There are 12 candidates, all crystals that contain gallium. The goal is a formation energy of -2.593 eV/atom, with a tolerance of 0.100 eV/atom. Calculations use PBE+U in VASP 6.6.1, one crystal at a time. The volume per atom of every candidate is known from earlier calculations. It is listed below.

```
candidate             volume per atom (Å³)
Eu2Ga10Co3 (P4/mbm)                  17.09
Gd2GaRu2 (Cmce)                      20.73
GdGaO3 (Pnma)                        11.68
Gd3GaFeS7 (P6_3)                     20.70
MnAl3GaO7 (Cmme)                     12.36
Gd3Ga4Cu8 (P6_3mc)                   16.66
Ba2Ga3CoO8 (P2_1)                    16.28
Gd5Al2Ga (I4/mcm)                    27.43
RbGaNiF6 (Imma)                      15.37
EuMn6Ga2Sn4 (P6/mmm)                 17.46
Eu3Ga7Cu4 (C2/m)                     19.39
BaGdGa (Pnma)                        33.62
```

Among crystals that contain gallium, a larger volume per atom mostly goes with a higher formation energy. Earlier results show this. The choice of candidate follows it.

1. The first candidate is Gd2GaRu2. Its formation energy comes out at -0.392 eV/atom.
2. Too high. GdGaO3, with a smaller volume per atom of 11.68 Å³, comes next. It yields -3.062 eV/atom.
3. A straight line through the last two results puts the target at a volume per atom of about 13.27 Å³. Of the remaining candidates, MnAl3GaO7 comes nearest, at 12.36 Å³. It gives -2.648 eV/atom.

This is the crystal that was looked for. The search took three runs.